**Searching crystals of four elements for a target band gap**

Among 14 crystals of four elements, we look for one with a band gap of 1.65 eV within 0.09 eV, calculating the band gap with PBE in CP2K for one candidate at a time. The table below collects the mean nearest-neighbour distance of every candidate from earlier calculations.

| candidate | mean nearest-neighbour distance (Å) |
|---|---|
| Y4InPd4Bi (P4/m) | 2.8919 |
| MgCdSn2Se4 (Cmmm) | 2.9186 |
| Ge2BiSb3S8 (C222) | 2.7267 |
| ScAlCu2O4 (P2/m) | 1.9073 |
| CaTiMoO6 (P312) | 1.9915 |
| HfCoPtSi2 (I-4m2) | 2.4347 |
| Sc2GaInO6 (P-6m2) | 2.0611 |
| LiY3Te2S3 (P-62m) | 2.5655 |
| LiCuIBr (R3m) | 2.5657 |
| Mg6BiSbAs2 (Fmm2) | 2.7809 |
| ReMoSe2C2 (P2/m) | 2.1941 |
| Al2GaInN4 (Cm) | 1.9450 |
| BaTiFe2O6 (R3) | 2.0227 |
| Ba3ZrTi2O9 (P4/mmm) | 2.1936 |

For crystals of four elements, earlier results link a larger mean nearest-neighbour distance to a mostly smaller band gap, and the search relies on this link. The search starts at Mg6BiSbAs2, whose band gap is 0.00 eV. Since the result is too low, the next candidate has a smaller mean nearest-neighbour distance. We choose Ba3ZrTi2O9 (2.1936 Å) and obtain 1.67 eV. The result for Ba3ZrTi2O9, 1.67 eV, satisfies the target of 1.65 eV, so the search stops after two runs.